To find the biaxial strain in the (010) plane that brings the mean nearest-neighbour distance of Al3Ga3AsN5 (Cm) to 1.9904 Å (within 0.0010 Å), I ran a series of PET-OMat-S calculations in UPET. The only settings I can do runs at are -2, -1, 0, +1 and +2 %.

First I tried +1 %. That gives 1.9875 Å. So far the value is too low. We know that stretching a crystal usually moves its atoms apart, so the next setting I tried was +2 %. It gave 1.9936 Å. I ended up bracketing 1.9904 Å between +1 % and +2 %. These are adjacent settings and neither gets within the tolerance. Of the two, +1 % comes closest at 1.9875 Å, and linear interpolation puts the target at about +1.5 %.